Here's the question. At what biaxial strain in the (010) plane does the volume per atom of Y2AlGaNi8 (Cmmm) reach 13.528 Å³, within 0.010 Å³? We answer it with PBEsol calculations in VASP. Runs are possible at -0.5, 0, +0.5 and +1 %. That's the full list.

First run: 0 %. Result: 13.602 Å³. Right now we are too high. Here is the physics: stretching a crystal usually gives it more volume. That points to −0.5 %. The result is 13.521 Å³. That is within the tolerance. We stop here. Interpolating between runs, exactly 13.528 Å³ would come at roughly −0.457 %.